Crystals of space group P31m that contain antimony with a chosen density

Here we look for a crystal among 12 crystals of space group P31m that contain antimony with a density of 11.2 g/cm³, within 0.2 g/cm³, calculating the density with PBEsol in Quantum ESPRESSO 7.5 candidate by candidate. Each candidate's mean atomic mass is already available, as listed here.

```
candidate       mean atomic mass (u)
Al6SbAs5                          55
Al6SbAs3P2                        48
Al2Ga3InSb3N3                     65
AlGa5Sb6                          92
Sr3Al6InCd2Sb3                    75
Sr3Al6In2CdSb3                    75
B6Sb3AsP2                         47
Al6Sb5As                          70
AlGa2In3Sb6                      103
Al2GaIn3Sb6                      100
ZrRuSb                           105
TiOsSb                           120
```

The choice here is guided by earlier results for crystals of space group P31m that contain antimony, where a higher mean atomic mass has mostly come with a higher density.

The search starts with AlGa5Sb6, which gives 5.4 g/cm³. That is too low, so the next candidate has a higher mean atomic mass: TiOsSb, with 120 u. It gives 11.2 g/cm³. So this is the crystal in question, and the search stops after two runs.